### Search among crystals of space group P3m1 for a specified Young's modulus

This section describes a search among 10 crystals of space group P3m1 for a Young's modulus of 70.6 GPa (tolerance 1.0 GPa). Candidates were calculated sequentially with SevenNet-l3i5 in SevenNet. The table below gives the volume per atom of each candidate, taken from earlier calculations.

| candidate | volume per atom (Å³) |
|---|---|
| NbMo3CN3 | 10.6 |
| MgZnCdSe3 | 26.8 |
| GaInBAs3 | 22.0 |
| Al3SbAs2 | 25.7 |
| AlInBiP | 30.2 |
| In3AsPN | 23.6 |
| MgZnCdTe3 | 33.5 |
| MgZnCdS3 | 23.1 |
| Al2InSb2As | 30.1 |
| BeCu3O4 | 10.3 |

Earlier results for crystals of space group P3m1 show that those with a larger volume per atom mostly have a lower Young's modulus, and this trend was used to guide the choice of candidates.

1. The first calculation, for Al2InSb2As, yields a Young's modulus of 49.4 GPa.
2. As the result falls short of the target, we turned to MgZnCdSe3, whose volume per atom is smaller (26.8 Å³). The calculated value is 45.4 GPa.
3. The result for MgZnCdSe3 moved away from the target, contrary to the rule of thumb, so the volume per atom is evidently not the only factor. Being below the target, this result points to a smaller volume per atom. In3AsPN, with 23.6 Å³, was therefore calculated next and gives 69.7 GPa.

This crystal meets the requirement, and no further candidates were examined.